The minimum direct gap of crystals of space group Fd-3m and a search for a chosen value

In this part I wanted to find out which of 8 crystals of space group Fd-3m has a minimum direct gap of 2.127 eV, within 0.100 eV. I calculated the minimum direct gap for one candidate at a time with revPBE in GPAW. Earlier calculations give the mean nearest-neighbour distance for every candidate. I list them below.

```
candidate  mean nearest-neighbour distance (Å)
Ge3N4                                     1.96
Sn3N4                                     2.15
Si3N4                                     1.83
Zr3N4                                     2.14
CO2                                       1.38
GeO2                                      1.75
SnO2                                      1.93
TiO2                                      1.83
```

Among crystals of space group Fd-3m, a larger mean nearest-neighbour distance mostly goes with a smaller minimum direct gap, according to earlier results. This helped me decide which candidate to try.

The first candidate I calculated was CO2, and its minimum direct gap came out as 3.716 eV. The value was too high. I therefore picked GeO2, with a larger mean nearest-neighbour distance of 1.75 Å, and got 2.100 eV. So this is the crystal I was searching for, and I stopped at this point.